The question was at which pressure the volume per atom of GeSiC2 (C2/m) would be 11.115 Å³, with a tolerance of 0.020 Å³. It was answered by runs with PBE in Quantum ESPRESSO. Calculations could be carried out only at 0, 1.5, 3 and 6 GPa.

The first run, at 6 GPa, gave 10.907 Å³. 1.5 GPa was tried next and gave 11.232 Å³. It had been chosen because the value was too low and because pressure lowers the volume per atom. A linear estimate from the last two runs gave about 3.1 GPa, and the calculation was therefore made at 3 GPa, the nearest setting, yielding 11.116 Å³. With this value inside the tolerance, the search was complete after three runs.